## CoSi2 (fluorite): finding the pressure for a given phonon-limited resistivity at 300 K

Search for the pressure that brings the phonon-limited resistivity at 300 K of CoSi2 (fluorite) to 6.8 μΩ cm, within 0.1 μΩ cm. The values are calculated with r2SCAN in the unnamed code. Runs can be made only at 0, 5, 10, 15 and 20 GPa. Settings in between cannot be run.

First run: 0 GPa, giving 8.9 μΩ cm.

A value that is too high at an end setting leaves one direction open. The search takes that direction. 5 GPa gives 8.2 μΩ cm.

A straight line through the last two runs reaches the target at about 15.0 GPa. The nearest available setting is 15 GPa. It gives 7.2 μΩ cm.

The last two runs define a straight line. It hits the target near 19.0 GPa. The run at 20 GPa, the nearest setting, gives 6.8 μΩ cm.

This lies within the tolerance. The search ends.